### Minimum direct gap of SiGe (zinc blende) as a function of biaxial strain in the (001) plane

For SiGe (zinc blende), we look for the biaxial strain in the (001) plane at which the minimum direct gap equals 1.507 eV within a tolerance of 0.020 eV. The answer is found by running GLLB-SC calculations in GPAW 26.7.0 at several settings. The crystal structures used here had already been relaxed with PBE before these calculations were run. Calculations in this data set can be run only at -0.75, 0, +0.75 and +1.5 %, and no intermediate settings are available.

The initial run is made at 0 % and gives 1.932 eV. The result is too high, but one run cannot show which way the setting should change, so the next calculation is done at -0.75 %. It gives 1.956 eV. The result moved in the wrong direction, so the next calculation is placed on the opposite side, at +1.5 %. It gives 1.498 eV. The result falls within the tolerance around the target 1.507 eV, which ended the search after three runs.